Searching among crystals that contain tin for a given formation energy

Our goal is a crystal with a formation energy of -0.7898 eV/atom, within 0.0300 eV/atom, among 11 crystals that contain tin. With PBE+D3(BJ) in VASP, we calculate one candidate at a time until we find one.

The following table shows the volume per atom for each candidate, as obtained in earlier calculations.

```
candidate	volume per atom (Å³)
Pt3Sn2Se10 (P-3m1)	21.98
SnSe2 (CdI2 type)	25.60
SnO (Pmn2_1)	18.55
Zr4HfSn3S16 (C2/m)	22.26
TaSnTe4 (P3m1)	28.66
PtSnS4 (P3m1)	20.49
ReSnTeO8 (P3m1)	17.34
TiSn3Se5S3 (Pm)	23.47
TiSnSe4 (P2/m)	23.35
TaVSnS6 (P312)	19.80
Sn3PbI8 (P-3m1)	40.60
```

The choice of candidates is guided by earlier results for crystals that contain tin, in which a larger volume per atom mostly comes with a higher formation energy. Our first choice is TiSnSe4. Its formation energy is -0.6762 eV/atom. Too high. A crystal with a smaller volume per atom should bring us closer, so we try Pt3Sn2Se10 with 21.98 Å³, which gives -0.3730 eV/atom. Against our expectation, the result for Pt3Sn2Se10 moved away from the target, a reminder that the volume per atom is only a rough guide. The search continues. Since we are above the target, the next candidate should have a smaller volume per atom. We choose ReSnTeO8, whose volume per atom is 17.34 Å³, and get -1.1785 eV/atom. A straight line through the last two results puts the target at a volume per atom of about 19.58 Å³. Nearest remaining: TaVSnS6 (19.80 Å³), which gives -0.7927 eV/atom. With this result the search is over, because this crystal is the one being sought.